**Search among crystals that contain iodine for a target bulk modulus**

Among 12 crystals that contain iodine, one with a bulk modulus of 20.0 GPa is sought. The tolerance is 1.0 GPa. Candidates are calculated one after another with PBEsol in VASP. The following table gives the formation energy of each candidate. The values come from earlier calculations.

\begin{tabular}{lrr}
\hline
candidate & structure & formation energy (eV/atom) \\
\hline
CsRbIBr & I4/mmm & -1.7493 \\
CsSnI2Br & P4/mmm & -1.1824 \\
Tl3IBr2 & P-6m2 & -0.8233 \\
AgBiPI & R3m & -0.0895 \\
NaAg3I4 & P-43m & -0.5899 \\
Li4I3Br & Pm-3m & -1.4339 \\
CsGeI3 & R3m & -1.0156 \\
ZnCdAsI & R3m & -0.2314 \\
CsRbICl & P4mm & -1.7950 \\
Li4IN & R-3m & -0.7176 \\
K3LiI4 & Pm-3m & -1.4931 \\
CsRbZrI6 & F-43m & -1.4393 \\
\hline
\end{tabular}

Within crystals that contain iodine, the bulk modulus is mostly higher where the formation energy is higher. This rule from earlier results directs the search. The search starts with ZnCdAsI. The result is 29.4 GPa. The result is too high. So the search turns to a lower formation energy. The choice is NaAg3I4, at -0.5899 eV/atom. Its result is 25.6 GPa. The last two results define a straight line. It reaches the target at a formation energy of about -1.1182 eV/atom. CsSnI2Br is nearest among those left, at -1.1824 eV/atom, and it gives 19.3 GPa. The tolerance is met. The search ends after three runs.